# Search for the share of As replaced by P that yields a target Poisson's ratio in LiZnAs (half-Heusler)

A target Poisson's ratio of 0.205 for LiZnAs (half-Heusler), within 0.002, is approached by varying the share of As replaced by P, with each run computed using PET-OMAD-S in UPET 0.3.1. Calculations were restricted to 0, 25, 50, 75 and 100 %.

The first run, at 75 %, gives 0.194.

As this value lies below the target and the direction of change is not yet known, a second run is performed at 50 %, giving 0.198.

The target is estimated at roughly 6 % by a straight line through the last two points. The calculation is performed at the nearest available setting, 0 %, giving 0.210.

Linear estimation based on the last two runs gives a setting of about 21 %. The run at 25 %, the closest available, results in 0.209.

No setting meets the tolerance. The neighbouring settings 25 % and 50 % give results either side of the target of 0.205, but neither lies close enough. The nearer is 25 %, with 0.209, and a straight line between the two results reaches 0.205 at about 34 %.